There are 10 crystals that contain barium to choose from, and the goal is a density of 5.8 g/cm³ within 0.1 g/cm³. Candidates are calculated in turn with PBE+SOC in the unnamed code. The table below gives the known mean atomic mass of each candidate.

| candidate | mean atomic mass (u) |
|---|---|
| BaTiO3 (P4mm) | 46.6 |
| Ba2TeS (R-3m) | 108.6 |
| BaTe (rock salt) | 132.5 |
| BaB (rock salt) | 74.1 |
| BaF2 (CdI2 type) | 58.4 |
| BaF2 (fluorite) | 58.4 |
| BaB2 (P6/mmm) | 53.0 |
| BaS (zinc blende) | 84.7 |
| BaZrO3 (Pmm2) | 55.3 |
| BaTe (zinc blende) | 132.5 |

In earlier results for crystals that contain barium, the mean atomic mass and the density mostly move in opposite directions. A higher mean atomic mass therefore points to a lower density, and that guides the choice. The first candidate is BaF2 (fluorite), with a density of 4.8 g/cm³. That is too low, so the next pick has a lower mean atomic mass: BaTiO3, with 46.6 u. It gives 5.8 g/cm³. That is within the tolerance, so this crystal is the one being looked for.